I wanted to know at which biaxial strain in the (11-20) plane the minimum direct gap of Li2NbBiO6 (R-3) reaches 3.431 eV, within 0.009 eV. I answered this with calculations using HSE06@PBE in GPAW 26.7.0. All calculations start from structures that I relaxed earlier with PBEsol. Only the settings -3, -2, -1 and 0 % are open to calculation here.

I started at -1 %, which gives 3.380 eV. The value is too low. With a single run the direction is not yet clear, so I tried 0 % next, which gives 3.305 eV. A straight line through the last two runs reaches the target at about -1.7 %. The nearest setting available is -2 %, which gives 3.437 eV. The result meets the target of 3.431 eV within the tolerance, so the search ends after three runs.